# The biaxial strain in the (001) plane at which SrNi2As2 (I4/mmm) reaches a target volume per atom

We want to find the biaxial strain in the (001) plane at which the volume per atom of SrNi2As2 (I4/mmm) reaches 19.55 Å³, within 0.03 Å³. We answer this with calculations using RPBE in SIESTA 5.4.2. Only the following settings are possible for the runs: 0, +1, +2 and +3 %.

We start at 0 %. The result is 19.37 Å³. The value so far is too low. We know that stretching a crystal usually gives it more volume. So the next run used +2 %. It gave 19.47 Å³.

The last two runs give a linear estimate of about +3.6 %. The nearest available setting is +3 %. It gives 19.60 Å³. The search ends without a match. The target is 19.55 Å³. The results for +2 % and +3 % lie on either side of it, but neither is close enough. The best is +3 %, which gave 19.60 Å³. Linear interpolation puts the target at about +2.6 %.